To find the crystal among 11 crystals that contain lead whose volume per atom is 27.63 Å³, within 0.60 Å³, the candidates were calculated one by one with the unnamed code at the r2SCAN level. The table below lists the known mean atomic mass of all the candidates.

| candidate | structure | mean atomic mass (u) |
|---|---|---|
| Ge4SnPb3 | Amm2 | 128.9 |
| Cd2SnPbS4 | Cmmm | 84.9 |
| ZnAl2PbO6 | P-6m2 | 42.3 |
| LiRePb2O6 | Fm-3m | 70.4 |
| BaSrPb2O6 | P4/mmm | 73.5 |
| ZrTi2Pb3O9 | Pm | 63.5 |
| PbO2 | rutile | 79.7 |
| ZrHfPb2O6 | Fm-3m | 78.0 |
| SrZrSnPbO6 | F-43m | 60.1 |
| Pb7Se2S5 | C2/m | 126.3 |
| KNaLi6Pb2O8 | P1 | 35.9 |

Among crystals that contain lead, previous results suggest that when the mean atomic mass is higher, the volume per atom is mostly larger too, so this relation was used to select candidates. I started with Ge4SnPb3, and its volume per atom comes out as 31.12 Å³. This is too high, so the next candidate should have a lower mean atomic mass: Cd2SnPbS4, with a mean atomic mass of 84.9 u, which gives 22.86 Å³. This is too low, so the next candidate should have a higher mean atomic mass: Pb7Se2S5, with a mean atomic mass of 126.3 u, which gives 27.44 Å³. Since this result lies within the tolerance, this crystal is the one being looked for, and the search was complete after three runs.